### Matching a target density of states near the Fermi level within crystals of three elements

Which of 13 crystals of three elements has a density of states near the Fermi level of 0.296 states/eV per atom within 0.020 states/eV per atom? The density of states near the Fermi level is calculated with PBE+D3 in Quantum ESPRESSO, one candidate at a time. Before the calculations, each structure was relaxed with PBEsol. Each candidate's mean atomic mass, already known, is listed in the table.

| candidate | structure | mean atomic mass (u) |
|---|---|---|
| SiPbBi2 | R3m | 163 |
| Si4GeC3 | Amm2 | 28 |
| Cu2AgAu | Pmm2 | 108 |
| ZnAgAs | half-Heusler | 83 |
| ZnCuAs | half-Heusler | 68 |
| GePb4C3 | Amm2 | 117 |
| AgInTe2 | R-3m | 119 |
| In2Au3Sn | C2/m | 157 |
| InCuTe2 | R-3m | 108 |
| SiPbSb2 | R3m | 120 |
| SrAl2In2 | Imm2 | 74 |
| CdCuS2 | C2/m | 60 |
| ZnCuS2 | C2/m | 48 |

Since earlier results for crystals of three elements show that a higher mean atomic mass mostly goes with a higher density of states near the Fermi level, the choice follows this trend. SiPbBi2 comes first and gives 0.416 states/eV per atom. Being too high, the result calls for a lower mean atomic mass. SiPbSb2, with 120 u, gives 0.410 states/eV per atom. Since the result is too high, we turn to a lower mean atomic mass and take ZnAgAs (83 u). It gives 0.126 states/eV per atom. Too low. The next candidate has a higher mean atomic mass: AgInTe2, at 119 u, gives 0.528 states/eV per atom. A lower mean atomic mass should lower the result, so Cu2AgAu (108 u) is calculated next, giving 0.284 states/eV per atom. This is within tolerance: Cu2AgAu gives 0.284 states/eV per atom, found in five runs.